For FeCo6Pt7 (P4/mmm), the density should reach 15.660 g/cm³, give or take 0.030 g/cm³. The setting varied is the pressure, and each run uses PBE in the unnamed code. Runs are available only at the following settings: 0, 2.5, 5 and 10 GPa.

The first calculation is done at 0 GPa and comes out at 15.469 g/cm³. At this point the value is too low. We know that pressure raises the density. Following that, the next choice is 5 GPa, and the result is 15.811 g/cm³. A linear estimate from the last two runs points to about 2.8 GPa. The run is made at 2.5 GPa, the nearest available setting, and yields 15.643 g/cm³. That falls within the tolerance, which completes the search in three runs.